# Identification of a crystal with a specified density of states near the Fermi level among films with (111) faces that contain aluminium

This record covers a search among 10 films with (111) faces that contain aluminium for a density of states near the Fermi level of 0.48 states/eV per atom within 0.06 states/eV per atom. The density of states near the Fermi level of each candidate was calculated individually, using PBE in VASP. Previously calculated mean nearest-neighbour distances of the candidates are listed below.

```
candidate,crystal structure,film,mean nearest-neighbour distance (Å)
Tb3Al(111),Cu3Au type,5.5 Å,3.1560
Al2Pt3(111),–,"12 Å, Al at the surface",2.6496
La9Al2In(111),–,"9 Å, Al at the surface",3.3830
AlGaAu(111),–,"7 Å, Al at the surface",2.6245
Ti2Al3(111),–,"12 Å, Ti at the surface",2.7897
Al2Pd(111),antifluorite,17.2 Å,2.5418
Zr3Al(111),Cu3Au type,7.6 Å,3.0211
Mg2Zr9Al(111),–,"8 Å, Mg at the surface",3.0023
AlNi6Pt(111),–,"8 Å, Al at the surface",2.5200
AlCu(111),–,"8 Å, Al at the surface",2.5681
```

The choice was guided by earlier results for films with (111) faces that contain aluminium, among which a larger mean nearest-neighbour distance mostly went with a higher density of states near the Fermi level. The search started with AlCu(111), which gave 0.31 states/eV per atom. The value was below the target. AlGaAu(111) followed, with a larger mean nearest-neighbour distance of 2.6245 Å, and yielded 0.41 states/eV per atom. By linear estimate, the target corresponded to a mean nearest-neighbour distance of about 2.6640 Å. Al2Pt3(111) was the closest remaining match at 2.6496 Å and gave 0.63 states/eV per atom. The search was closed after three runs with no crystal found. The guiding rule and the results placed the required mean nearest-neighbour distance between 2.6245 Å and 2.6496 Å. No remaining candidate had a mean nearest-neighbour distance in that interval. The nearest value recorded was 0.41 states/eV per atom, for AlGaAu(111).